For MoSe2 (single layer), which biaxial strain in its plane gives a mean nearest-neighbour distance of 2.587 Å, within 0.003 Å? Each run is a GFN1-xTB calculation in tblite. The set of possible settings is fixed. It consists of -3, -1.5, 0, +1.5 and +3 %.

First run: 0 %, giving 2.572 Å. Because stretching a crystal usually moves its atoms apart and the current value is too low, the next setting to try is +1.5 %. This yields 2.585 Å. That meets the tolerance, and the search stops after two runs.